Using GPAW 26.7.0 with rSCAN, we calculate the Fermi velocity of 9 crystals that contain tellurium one by one until one comes to 3.591 ×10⁵ m/s, within 0.200 ×10⁵ m/s. Before these calculations, all structures were relaxed with a different method, PBEsol. For every candidate, the mean atomic mass is known beforehand and given below.

| candidate | mean atomic mass (u) |
|---|---|
| HgTe (rock salt) | 164 |
| Ni2TeSe (P-6m2) | 81 |
| InCuTe2 (R-3m) | 108 |
| InCuTeS (R3m) | 85 |
| LaTe (rock salt) | 133 |
| CoTe (NiAs type) | 93 |
| AlCuTe2 (R-3m) | 86 |
| Fe2TeSe (P-6m2) | 80 |
| ZnSnTe2 (R-3m) | 110 |

For crystals that contain tellurium, earlier results link a higher mean atomic mass to a higher Fermi velocity in most cases. Candidates are picked with this in mind.

The first candidate is AlCuTe2, and its Fermi velocity comes out as 5.730 ×10⁵ m/s. The result exceeds the target. We move to a lower mean atomic mass and take Fe2TeSe (80 u), which yields 3.429 ×10⁵ m/s. This crystal falls within the tolerance and is therefore the match. The search took two runs.